Matching a wanted linear thermal expansion coefficient at 300 K across crystals with the rock-salt structure

The task: find one of 13 crystals with the rock-salt structure whose linear thermal expansion coefficient at 300 K is 38 ×10⁻⁶/K, within 1 ×10⁻⁶/K. We calculate candidates one by one with PET-OMAD-S in UPET 0.3.1.

We already know the shear modulus of every candidate from earlier calculations. Here they are.

| candidate | shear modulus (GPa) |
|---|---|
| MgTe | 31 |
| CaO | 76 |
| NaI | 9 |
| PbSe | 22 |
| KCl | 10 |
| CaTe | 26 |
| SrS | 32 |
| BaO | 38 |
| HfB | 107 |
| ScBi | 35 |
| LiBr | 19 |
| MgSe | 42 |
| YP | 57 |

Earlier results for crystals with the rock-salt structure show that those with a higher shear modulus mostly have a smaller linear thermal expansion coefficient at 300 K. We use this to guide the choice.

The first candidate is ScBi. Its linear thermal expansion coefficient at 300 K comes out as 14 ×10⁻⁶/K.

The value falls short. We choose KCl, whose shear modulus of 10 GPa is lower. The calculation yields 40 ×10⁻⁶/K.

This is too high. So we pick a crystal with a higher shear modulus: LiBr, with 19 GPa. It gives 39 ×10⁻⁶/K.

This is within the tolerance of the target, and the search stops after three runs.